This search looks through 10 crystals that contain arsenic for a band gap of 0.20 eV, within 0.04 eV. I ran PBEsol calculations in FLEUR MaX-R8.1 for one candidate after another. Before these calculations, I relaxed all structures with r2SCAN. I list the candidates with their mean atomic mass, which was available before the search.

```
candidate,mean atomic mass (u)
In2CdSnAs4 (I-42m),95
V2Fe2BiAs (P-4m2),83
B2SbAs (P-4m2),55
Al2GaSb2As (Imm2),74
AlAs (P4_2/mnm),51
Al2AsP (P-4m2),40
Ga3SbAsP (Imm2),73
AlIn2AsP2 (I-4m2),66
Al2GaAsP2 (P3m1),43
Tl3AsSe2S (Cm),125
```

I guide the choice by a trend seen in earlier results for crystals that contain arsenic: those with a higher mean atomic mass mostly have a smaller band gap. I began with B2SbAs, whose band gap I calculated as 0.75 eV. Since the value exceeds the target, I took V2Fe2BiAs, whose mean atomic mass is higher at 83 u. The result was 0.21 eV. This is the crystal the search was meant to find, and no further candidates need checking.